Task: among 10 crystals that contain boron, identify one whose estimated Vickers hardness is 39.5 GPa to within 1.0 GPa. The estimated Vickers hardness is obtained with PBEsol calculations in Quantum ESPRESSO, one crystal at a time. For reference, earlier calculations provide the formation energy of every candidate:

| candidate | formation energy (eV/atom) |
|---|---|
| Al2BSb2As (I-4m2) | 0.07 |
| B4Sb3As (P-43m) | 0.31 |
| In3BSb4 (P-43m) | 0.17 |
| Al2InBN4 (P-42m) | −0.79 |
| B4PN3 (Pm) | −0.68 |
| B2PN (Cm) | −0.39 |
| Al2GaBN4 (I-42m) | −1.10 |
| B3PN2 (I-4m2) | −0.62 |
| B2PN (P3m1) | −0.34 |
| BN (wurtzite) | −1.37 |

Among crystals that contain boron, a higher formation energy has mostly gone with a lower estimated Vickers hardness in earlier results, and we use this to choose. Candidate 1 is B2PN (P3m1), with an estimated Vickers hardness of 29.1 GPa. Too low. We therefore take B4PN3, whose formation energy is lower (−0.68 eV/atom), and obtain 39.6 GPa. That is close enough to the target, so this crystal is the answer.